Problem: which of 9 crystals that contain aluminium has an effective hole mass of 1.188 mₑ, to within 0.040 mₑ? We calculate the effective hole mass with r2SCAN in the unnamed plane-wave code, one candidate at a time.

The band gap of every candidate is already known from previous calculations. The values are collected here:

```
candidate            band gap (eV)
AlGa4P5 (I-4m2)                1.9
LiAl3As2Se2 (P-4m2)            2.3
ScAlGa2O6 (R3)                 4.8
YSc3AlN5 (R3m)                 0.5
AlGa5As2P4 (Cm)                1.8
AlGa4As3P2 (I-4m2)             1.7
YScAl2O6 (P-3m1)               4.7
Al4GaIn7N12 (P3m1)             0.8
AlGa4Sb5 (R3m)                 0.5
```

Among crystals that contain aluminium, a larger band gap has so far mostly gone with a larger effective hole mass. This guides the choice of the next candidate.

The first candidate is YSc3AlN5, and its effective hole mass comes out as 0.407 mₑ. With the value too low, the next choice is LiAl3As2Se2, which has a larger band gap of 2.3 eV and gives 0.470 mₑ. As the value falls short of the target, the next candidate is chosen with a larger band gap. This is YScAl2O6 (4.7 eV), which yields 1.193 mₑ. So this is the crystal we were looking for.